Which share of In replaced by Al gives GaIn2As3 (Imm2) a mean nearest-neighbour distance of 2.516 Å, allowing 0.003 Å? The answer comes from calculations with PBEsol, run in VASP. Runs can only be done at 0, 25, 50, 75 and 100 %. Nothing in between is available.

We start at 75 % and obtain 2.465 Å. This is too low, and a single run does not show which way to go. A second run at 50 % gives 2.479 Å. The last step went the right way but not far enough, so the next run is at 0 %. It gives 2.516 Å. That is close enough to the target of 2.516 Å, so the search stops here after three runs.

The table lists all runs described above, in the order in which they were made.

| share replaced (%) | mean nearest-neighbour distance (Å) |
|---|---|
| 75 | 2.465 |
| 50 | 2.479 |
| 0 | 2.516 |